We have 13 films that contain indium. We want one with a surface energy of 0.685 J/m², give or take 0.050 J/m². Each candidate is calculated separately with PBEsol in the unnamed code. For each candidate, the mean nearest-neighbour distance has been calculated before. These values are collected below.

| candidate | crystal structure | film | mean nearest-neighbour distance (Å) |
|---|---|---|---|
| AlIn4Sb2P3(010) | Cm | 6.4 Å | 2.53 |
| Ti2InC(11-20) | P6_3/mmc | 7.8 Å | 2.26 |
| In3Au2Sn(10-11) | R-3m | 4.0 Å | 2.78 |
| InCuSe2(11-20) | R3m | 6.1 Å | 2.41 |
| InSnBi(100) | I4mm | 7.2 Å | 3.07 |
| Al2InAsP2(11-20) | P3m1 | 8.0 Å | 2.39 |
| AlGaInSb2P(110) | C222_1 | 17.2 Å | 2.56 |
| InCuO2(11-20) | R-3m | 9.9 Å | 1.89 |
| AlGa3In2N6(10-10) | P31m | 9.9 Å | 1.93 |
| AlGaIn2Sb4(11-20) | P3m1 | 11.2 Å | 2.70 |
| Ga3In2As5(100) | I-4m2 | 6.2 Å | 2.50 |
| Ga3InSbAs3(010) | Cm | 8.3 Å | 2.49 |
| AlGa2InSb4(11-20) | R3m | 4.4 Å | 2.63 |

We can use earlier results for films that contain indium. In these, a larger mean nearest-neighbour distance usually comes with a lower surface energy. So the mean nearest-neighbour distance helps us choose.

The first candidate is Ti2InC(11-20). Its surface energy comes out as 2.464 J/m². The target is lower than this. We move to a crystal with a larger mean nearest-neighbour distance. That is InSnBi(100), at 3.07 Å. The result is 0.367 J/m². The result is below what we want. We turn to In3Au2Sn(10-11), which has a smaller mean nearest-neighbour distance of 2.78 Å. Its calculation gives 0.733 J/m². This is the crystal we were looking for. The search stops here.